# Matching a target density of GaInSb2 (P3m1) through adjustment of the biaxial strain in the (0001) plane

The question considered here is which biaxial strain in the (0001) plane brings the density of GaInSb2 (P3m1) to 5.651 g/cm³, to within 0.010 g/cm³. It is answered by calculations in UPET with PET-OMat-S+D3(BJ). Runs were possible at -1, 0, +1 and +2 % only, and the discussion below is confined to these settings.

As a starting point, the calculation at 0 % gives 5.560 g/cm³. At −1 %, the calculation gives 5.645 g/cm³. This setting was selected because the preceding value was too low and because stretching a crystal usually lowers its density. The result agrees with the target of 5.651 g/cm³ to within the tolerance, so no further runs are required.